Here the question is which of 15 crystals of two elements reaches a maximum zone-centre phonon frequency without LO shift of 601 cm⁻¹ within 20 cm⁻¹, answered by calculating one candidate at a time with PET-OMat-S in UPET 0.3.1.

Each candidate's mean nearest-neighbour distance has been obtained in earlier calculations. The values are summarised in the following table.

| candidate | structure | mean nearest-neighbour distance (Å) |
|---|---|---|
| Hf3Sn | Fm-3m | 3.04 |
| Si3C | P-4m2 | 2.07 |
| MoGe | P2_13 | 2.52 |
| W4N3 | I4/mmm | 2.14 |
| TmAs | rock salt | 2.87 |
| Mn2Ni | I4/mmm | 2.48 |
| Cu6Au | R-3m | 2.55 |
| Co2Cu | P2/m | 2.47 |
| TiNi | P4/mmm | 2.60 |
| Si9C | R3m | 2.22 |
| HfNb3 | P4/mmm | 2.89 |
| Ni3Pd | Fm-3m | 2.50 |
| NaF | rock salt | 2.35 |
| VCu8 | I4/mmm | 2.56 |
| PdPt3 | Cu3Au type | 2.80 |

Since, for crystals of two elements, a larger mean nearest-neighbour distance has mostly been found together with a lower maximum zone-centre phonon frequency without LO shift, this trend served as a guide for the choice.

1. The search opens with Ni3Pd, whose maximum zone-centre phonon frequency without LO shift comes out at 229 cm⁻¹.
2. Since the value is below the target, the next choice is Si3C, whose mean nearest-neighbour distance is smaller at 2.07 Å. The result is 635 cm⁻¹.
3. From a straight line through the two most recent results, the target corresponds to a mean nearest-neighbour distance of roughly 2.11 Å. The nearest remaining candidate, W4N3 (2.14 Å), gives 600 cm⁻¹.

The search thus ends with this crystal, which meets the target within the tolerance.